The aim is to find the pressure at which Na4IrO4 (I4/m) has a volume per atom of 11.0 Å³, to within 0.1 Å³. The runs use PET-OMAD-S in UPET 0.3.1. Only the settings 0, 5, 10 and 15 GPa are available, so the search is limited to these values.

The search opens with a run at 0 GPa, which gives 13.2 Å³. The value so far is too high. Since pressure lowers the volume per atom, we move to 5 GPa, which gives 12.2 Å³.

The linear estimate from the last two runs puts the target near 11.0 GPa. We run at 10 GPa, the closest setting available, and get 11.5 Å³. A linear estimate based on the last two runs gives 13.6 GPa. Next is 15 GPa, the closest available setting, with a result of 11.0 Å³. The result matches the target within the tolerance, so we stop here.

The runs described above are summarized below in the order they were performed.

\begin{tabular}{lr}
\hline
pressure (GPa) & volume per atom (Å³) \\
\hline
0 & 13.2 \\
5 & 12.2 \\
10 & 11.5 \\
15 & 11.0 \\
\hline
\end{tabular}